**Biaxial strain in the (001) plane needed for a target volume per atom in AlCu2BS4 (I-4)**

Search over biaxial strain in the (001) plane for AlCu2BS4 (I-4). Goal: volume per atom = 16.26 Å³ within 0.02 Å³. Runs: SevenNet-0, SevenNet. Runs are available only at -0.8, 0, +0.8 and +1.6 %.

Start at 0 %. Result: 16.37 Å³. The result is too high, and stretching a crystal usually gives it more volume. That points to −0.8 %, which was run next and gives 16.27 Å³. That meets the tolerance. No further runs needed.